**Transverse speed of sound of NaH (rock salt) as a function of share of Na replaced by K**

The question is which share of Na replaced by K brings the transverse speed of sound of NaH (rock salt) to 3.08 km/s, within 0.05 km/s. It is answered with PBEsol in VASP 6.6.1. The data set covers 0, 25, 50, 75 and 100 % and no other settings.

At 75 %, the first run gives 2.89 km/s. Too low. A single run gives no direction, so we try 100 %. The result is 2.71 km/s.

By a straight line through the last two points, the target lies at about 49 %. Nearest setting: 50 %. Result: 3.08 km/s. This meets the target of 3.08 km/s. The setting is 50 %, with 3.08 km/s. The search took three runs.